At which share of Br replaced by Cl does the band gap of Cs2SnPbBr6 (Fm-3m) come to 2.215 eV, within 0.020 eV? We answer this with PBE0@PBE calculations in GPAW. A separate relaxation with r2SCAN gave the crystal structures. Only the following settings can be computed: 0, 33.3, 66.7, 83.3 and 100 %.

We start at 83.3 %. The result is 2.491 eV. The result exceeds the target. We need a second point to see the trend. At 66.7 %, the value is 2.263 eV. Right direction, too small a step. The next run goes further, to 33.3 %. It returns 2.207 eV. The target of 2.215 eV is met within the tolerance. The search stops here.